## A search among crystals that contain germanium for a given minimum direct gap

Which of 9 crystals that contain germanium reaches a minimum direct gap of 1.52 eV within 0.10 eV? We answer this by calculating each candidate in turn with MS2 in VASP. We take the crystal structures as relaxed with r2SCAN and do not relax them again. We start from the mean atomic mass, which the table gives for each candidate.

```
candidate  structure  mean atomic mass (u)
Ge3Sn3N8        R-3m                    49
ZrGeO4        I4_1/a                    38
ZrHfGe2O6       Amm2                    51
ZrSiGe2O6       Amm2                    36
Sr2Ge           Pnma                    83
Li4SiGeS6         P1                    27
Ge5Te2Se3       R-3m                    86
Si2GeSn          R3m                    62
Si7Ge           Amm2                    34
```

Earlier results for crystals that contain germanium show that those with a higher mean atomic mass mostly have a smaller minimum direct gap. This guides the choice of candidates.

1. We begin with Si2GeSn, which gives 0.44 eV.
2. The value falls short, so we move to Ge3Sn3N8, with a lower mean atomic mass of 49 u. It returns 0.72 eV.
3. The result falls short of the target. We therefore pick ZrGeO4, whose mean atomic mass is lower at 38 u, and obtain 4.46 eV.

After three runs, the search ends without a match. The results so far and the search rule place the mean atomic mass of the wanted crystal between 38 u and 49 u, yet none of the untried candidates falls in that range. The closest result belongs to Ge3Sn3N8, at 0.72 eV.